Calculations with PET-OMat-S in UPET 0.3.1 are used to find the pressure at which the mean nearest-neighbour distance of K2LuAgCl6 (Fm-3m) matches 2.79 Å, with a tolerance of 0.01 Å. Runs were possible at 0, 1, 2 and 4 GPa only, and the discussion below is confined to these settings.

The search begins at 0 GPa, where the result is 2.82 Å. At 1 GPa, the calculation gives 2.80 Å. This setting was selected because the preceding value was too high and because pressure usually brings the atoms closer together. As this value is within the tolerance of the target, the search is concluded, having required two runs in total.